Calculations in UPET with PET-OMat-S give the maximum zone-centre phonon frequency without LO shift of one candidate at a time. The search covers 14 crystals of four elements. The target is 248.5 cm⁻¹, within 20.0 cm⁻¹.

The volume per atom of every candidate is known from earlier calculations. Here they are.

| candidate | structure | volume per atom (Å³) |
|---|---|---|
| ZnHg3Se3S | R3m | 27.9 |
| CsCdI2Cl | Pmmm | 39.2 |
| Sc2ZrAs2Se2 | Pmmm | 22.8 |
| Ti2AlW2C3 | P3m1 | 12.1 |
| Al2B2AsP3 | Amm2 | 16.6 |
| GaAg3Au3Sb | R3m | 19.0 |
| Cr2Mo4CN | P-3m1 | 12.8 |
| In2FeCu4W | R-3m | 14.8 |
| ZrHfSiGe | P2_1/m | 18.1 |
| Li2NbVSe6 | P4/m | 22.1 |
| RbInCuN2 | P-4m2 | 20.3 |
| K2TaBiO6 | P4/mmm | 14.3 |
| Sr3VMnO8 | R3m | 14.5 |
| LaCeAl2Si2 | Imm2 | 22.2 |

For crystals of four elements, earlier results help. When the volume per atom is larger, the maximum zone-centre phonon frequency without LO shift is mostly lower. The choice follows this trend.

The first candidate is Cr2Mo4CN. Its maximum zone-centre phonon frequency without LO shift comes out at 646.3 cm⁻¹.

Too high. We move to a larger volume per atom and pick Sc2ZrAs2Se2 (22.8 Å³). The result is 265.5 cm⁻¹.

That is close enough to 248.5 cm⁻¹. The search ends after two runs.